Calculations with PBEsol in VASP 6.6.1 determine which biaxial strain in the (10-10) plane brings the mean nearest-neighbour distance of MgZnCd4S6 (P3m1) to 2.463 Å, within 0.001 Å. Runs are possible only at the following settings: -2.4, -1.2, 0, +1.2 and +2.4 %.

Starting point: 0 %, with a result of 2.454 Å.

So far the result is too low. It is known that stretching a crystal usually moves its atoms apart. The next setting is therefore +1.2 %, and it yields 2.461 Å.

The previous step went the right way but fell short. At +2.4 %, further along, the result is 2.468 Å.

No available setting meets the target. The neighbouring settings +1.2 % and +2.4 % give results on either side of 2.463 Å, both outside the tolerance. Closest is +1.2 %, with 2.461 Å. Linear interpolation between the two places the target at about +1.5 %.